A crystal with a density of states near the Fermi level of 0.75 states/eV per atom, within 0.04 states/eV per atom, was searched for among 11 crystals that contain ruthenium. To this end, the density of states near the Fermi level was computed with the unnamed code, using r2SCAN, for one candidate at a time. Prior to these calculations, all structures were relaxed at the PBEsol level.

The following table gives the known mean atomic mass for each candidate.

| candidate | mean atomic mass (u) |
|---|---|
| CoNiPtRu (P4mm) | 103.44 |
| NiPd2RuGe2 (P-4m2) | 86.31 |
| Co2RhRu2 (R3m) | 84.58 |
| CoRu2Sn (Heusler) | 94.95 |
| Sr2TiRuO6 (I4/m) | 42.02 |
| NiRu (P4/mmm) | 79.88 |
| Ba2RuSnO6 (P4/mmm) | 59.04 |
| SrRuO3 (cubic perovskite) | 47.34 |
| Co4Ru (C2/m) | 67.36 |
| Co3RuSi4 (R3) | 48.78 |
| BaCaRu2O6 (Pm) | 47.55 |

The choice of the next candidate was based on earlier results for crystals that contain ruthenium, according to which a higher mean atomic mass is mostly accompanied by a higher density of states near the Fermi level.

The search was started with Ba2RuSnO6, giving 0.18 states/eV per atom. The result lay below the target. Accordingly, a candidate with a higher mean atomic mass was selected, namely CoRu2Sn (94.95 u), which gave 0.77 states/eV per atom. With this value, the crystal sought was found, and no further candidates were examined.